Which of 8 crystals of three elements has a minimum direct gap of 1.627 eV, within 0.100 eV, is determined by calculating the minimum direct gap for one candidate at a time with PBEsol in Quantum ESPRESSO. Earlier calculations give the formation energy of every candidate, as listed in the following table.

```
candidate  structure  formation energy (eV/atom)
AlIn3N4           Pm                     -0.3573
AgBO2          I-42d                     -1.4512
CdAl2O4         Imma                     -2.3347
Ti2Si3C5        P3m1                     -0.1626
FeAsS         P2_1/c                     -0.5940
LiAsF6           R-3                     -2.3485
Ga2BP3          P3m1                     -0.1961
Zr3TiO8        P-43m                     -3.4333
```

The choice is guided by earlier results for crystals of three elements, in which a higher formation energy mostly came with a smaller minimum direct gap.

For CdAl2O4, the first candidate, a minimum direct gap of 2.085 eV is obtained. As the last value lies above the target, AgBO2, with a higher formation energy of -1.4512 eV/atom, follows. It yields 1.588 eV. This result is close enough to 1.627 eV, and the crystal is taken as the one sought. In total, two runs were made.